We want the volume per atom of TaNb3Ni8 (P3m1) to be 12.644 Å³, give or take 0.009 Å³. The setting we change is the biaxial strain in the (10-10) plane. Each run is a PET-OMAD-S calculation in UPET 0.3.1. The calculations can be done at -0.5, 0, +0.5 and +1 %. No other settings are available.

At -0.5 %, the first run gives 12.459 Å³. The last value was too low. Since stretching a crystal usually gives it more volume, the right move is toward +0.5 %. The result there is 12.584 Å³. A straight line through the last two runs reaches the target at about +0.98 %. The nearest available setting is +1 %. It gives 12.648 Å³. That falls within the tolerance. We are done after three runs.